This section describes how I searched 10 crystals that contain magnesium for a formation energy of -2.071 eV/atom (within 0.080 eV/atom), computing the formation energy for each candidate in turn with PBE in VASP. Each candidate's volume per atom was already available from earlier calculations. I list them here.

```
candidate         structure  volume per atom (Å³)
MgSnO3     cubic perovskite                 13.05
MgMn2O4                Fddd                 11.18
MgHg3S4                P3m1                 26.00
MgZn3O4                Pmm2                 12.33
MgCoNi                 Amm2                 13.16
MgCdSe2                 R3m                 28.35
TmMgMnSn2            P4/nmm                 24.16
Ca2LiMg             Heusler                 31.43
Mg3ZnCoO5              Imm2                  9.69
Mg2Ni8P              P4/mmm                 11.98
```

I picked the next candidate using a trend seen in earlier results for crystals that contain magnesium, where those with a larger volume per atom mostly also have a higher formation energy. The first candidate is MgCdSe2, whose formation energy comes out as -0.934 eV/atom. Because this is too high, I picked MgCoNi next, with a smaller volume per atom (13.16 Å³). The calculation yields -0.125 eV/atom. This does not follow the rule of thumb: MgCoNi lies further from the target. The volume per atom alone therefore does not decide the result, and I continued. Since the result exceeds the target, the next candidate has a smaller volume per atom. I took Mg3ZnCoO5 (9.69 Å³) and obtained -2.010 eV/atom. That is within the tolerance of the target, and I stopped the search at this crystal.